**Screening crystals that contain niobium for a target formation energy**

Which of 17 crystals that contain niobium has a formation energy of −1.8341 eV/atom, within 0.1000 eV/atom? We calculate the formation energy for one candidate at a time with PBEsol in GPAW. Earlier calculations give the mean nearest-neighbour distance of each candidate, as listed below.

\begin{tabular}{lrr}
\hline
candidate & structure & mean nearest-neighbour distance (Å) \\
\hline
Sr2ZrNbO6 & P4/mmm & 2.19 \\
Sr2NbSbTe6 & P-3m1 & 2.96 \\
Nb3Cu2TeS6 & Amm2 & 2.37 \\
Ta2Nb2CN3 & I4/mmm & 2.18 \\
TiNbSi4 & F222 & 2.54 \\
NbCo & CsCl type & 2.64 \\
NbW3Si8 & Cmmm & 2.62 \\
Nb2CuBiO6 & Pmm2 & 2.03 \\
Ta5NbN6 & Pmm2 & 2.21 \\
BaZrNbSnO6 & F-43m & 2.19 \\
YNbO4 & P-4m2 & 2.08 \\
Nb2Si4Ge3C3 & P3m1 & 2.12 \\
NbVBC & R3m & 2.14 \\
NbWSi4 & Amm2 & 2.61 \\
NbAsP & C2/m & 2.49 \\
NbSi2 & P6\_422 & 2.57 \\
Hf3Nb2SiN6 & P-3m1 & 2.14 \\
\hline
\end{tabular}

Earlier results for crystals that contain niobium show that those with a larger mean nearest-neighbour distance mostly have a higher formation energy. This guides the choice of the next candidate.

A calculation on Ta5NbN6 opens the search and returns −1.3380 eV/atom. This is too high, so the next candidate has a smaller mean nearest-neighbour distance: Nb2Si4Ge3C3, at 2.12 Å. It gives 0.2041 eV/atom. For Nb2Si4Ge3C3, the rule of thumb fails: the result moves away from the target. The mean nearest-neighbour distance is therefore only a rough guide, and we keep searching. Since the value is too high, the next choice is Nb2CuBiO6, with a smaller mean nearest-neighbour distance of 2.03 Å. The calculation returns −1.8411 eV/atom. The search therefore ends with this crystal as the one sought.